We search 12 films with (11-20) faces for a surface energy of 1.26 J/m², within 0.04 J/m², calculating one candidate at a time with PBE+D3(BJ) in CP2K 2026.2. For each candidate, the mean nearest-neighbour distance from earlier calculations is given in the table.

```
candidate          crystal structure    film  mean nearest-neighbour distance (Å)
CaCd2P2(11-20)                 P-3m1   6.5 Å                                2.672
AlGaInSb3(11-20)                P3m1   4.4 Å                                2.676
AlGaBiAs(11-20)                  R3m  10.8 Å                                2.541
Sr2Ag2PbAs(11-20)              P-6m2   4.7 Å                                2.888
CaCdAsBr(11-20)                P-6m2   9.6 Å                                2.733
InN(11-20)                  wurtzite   7.1 Å                                2.129
Al2AsP(11-20)                    R3m   5.9 Å                                2.372
GaAlSb2(11-20)                   R3m   6.6 Å                                2.672
RbLuSe2(11-20)                  R-3m   4.2 Å                                2.899
ZnCdSeS(11-20)                   R3m   6.1 Å                                2.380
CdSiAs2(11-20)                   R3m   8.2 Å                                2.401
GeSnPbC(11-20)                   R3m   8.1 Å                                2.336
```

For films with (11-20) faces, earlier results indicate that the surface energy is mostly lower where the mean nearest-neighbour distance is larger. The choice of candidates follows this.

The search begins with CaCdAsBr(11-20). Its surface energy is 0.19 J/m². Below the target, the search moves to a smaller mean nearest-neighbour distance and takes InN(11-20) (2.129 Å). This gives 1.53 J/m². From a straight line through the two latest results, the target corresponds to a mean nearest-neighbour distance of roughly 2.251 Å. Among the remaining crystals, GeSnPbC(11-20) (2.336 Å) is closest. Its result is 0.80 J/m². The search produced no match. Its rule and the results obtained narrow the required mean nearest-neighbour distance to between 2.129 Å and 2.336 Å, and no candidate still untested lies in that range. Of the crystals computed, InN(11-20) gave the closest value, 1.53 J/m².